The aim here is to find the pressure at which W2Te3Se (P3m1) attains a density of 10.664 g/cm³, to within 0.040 g/cm³. The density is computed with MACE-MPA-0+D3(BJ) in MACE 0.3.16. No settings other than 0, 2, 4 and 6 GPa were considered in the runs.

We begin at 0 GPa, where the calculation yields 9.798 g/cm³. The current value is too low, and the physics offers a clear guide here: pressure raises the density. Following this, the search turns to 4 GPa, where the value is 10.431 g/cm³. A linear estimate from the last two results places the target near 5.5 GPa. We therefore run at 6 GPa, the closest available setting, and obtain 10.679 g/cm³. That result is close enough to the target, so no further runs are needed. In total the search took three runs.

For reference, all of these runs are collected in the following table in the order they were made.

| pressure (GPa) | density (g/cm³) |
|---|---|
| 0 | 9.798 |
| 4 | 10.431 |
| 6 | 10.679 |